This section searches 12 crystals of two elements for one whose effective electron mass is 0.318 mₑ, within 0.010 mₑ. Each candidate is calculated in turn with PBEsol in Elk 10.4.9. All structures used here had first been relaxed with r2SCAN. Earlier calculations give the following band gap for each of the candidates.

| candidate | structure | band gap (eV) |
|---|---|---|
| SrS | rock salt | 2.4 |
| AlN | zinc blende | 3.2 |
| SnC | zinc blende | 0.7 |
| CsF | rock salt | 5.3 |
| GaN | zinc blende | 1.7 |
| GeC | P6_3mc | 2.0 |
| SiC | zinc blende | 1.2 |
| LiBr | rock salt | 4.9 |
| GeC | zinc blende | 1.5 |
| LiF | rock salt | 9.2 |
| CsI | CsCl type | 3.6 |
| CaS | rock salt | 2.2 |

Earlier results for crystals of two elements show that those with a larger band gap mostly have a larger effective electron mass. This guides the choice of the next candidate. AlN is calculated first. Its effective electron mass is 0.366 mₑ. With the value too high, a candidate with a smaller band gap follows. SrS, whose band gap is 2.4 eV, gives 0.411 mₑ. Against the rule of thumb, SrS took the result further from the target. The band gap is therefore not all that matters, and the search proceeds. With the value too high, a candidate with a smaller band gap follows. SiC, whose band gap is 1.2 eV, gives 0.287 mₑ. The last two results, joined by a straight line, point to a band gap of about 1.5 eV. Running GeC (zinc blende) (1.5 eV), the nearest remaining, gives 0.320 mₑ. This crystal is the one that was looked for, and the search ends after four runs.